Which of the gadolinium-doped crystals has the wanted change in volume per atom

The candidates are 8 gadolinium-doped crystals. The goal is a change in volume per atom of 2.49 %, within 0.10 %. We calculate the change in volume per atom of one candidate after another, with MACE-MPA-0 in MACE 0.3.16.

Earlier calculations provide the distance to the site's neighbours. The table shows it for each candidate.

```
candidate,crystal structure,defect,mean distance to neighbours (Å)
Nb,bcc,"Gd-doped, cell of 32 atoms",2.981
ScN,rock salt,"Gd-doped, cell of 32 atoms",2.351
Ga2O3,R-3c,"Gd-doped, cell of 40 atoms",2.257
ZrO2,P2_1/c,"Gd-doped, cell of 24 atoms",2.330
YOs2,P6_3/mmc,"Gd-doped, cell of 36 atoms",3.179
ScIr2,cubic Laves,"Gd-doped, cell of 24 atoms",3.144
PbTe,rock salt,"Gd-doped, cell of 32 atoms",3.182
Bi2SeO2,I4/mmm,"Gd-doped, cell of 25 atoms",2.333
```

The rule for gadolinium-doped crystals is simple. A larger distance to the site's neighbours mostly comes with a smaller change in volume per atom. So distance to the site's neighbours guides the search.

We begin with Gd-doped PbTe and get 0.17 %. Below the target. The next candidate, Gd-doped ScN, has a smaller distance to the site's neighbours of 2.351 Å. It gives 2.48 %. This is the crystal we were looking for.